Runs with PBE in VASP were used to locate the pressure at which the Fermi velocity of Fe (bcc) equals 4.00 ×10⁵ m/s to within 0.01 ×10⁵ m/s. Runs are restricted to the following settings: 0, 2, 4, 6 and 8 GPa.

The first run, at 4 GPa, gives 4.05 ×10⁵ m/s.

Too high, and one result says nothing about the direction. The next run, at 2 GPa, gives 4.01 ×10⁵ m/s.

With this result inside the tolerance, the search is complete after two runs.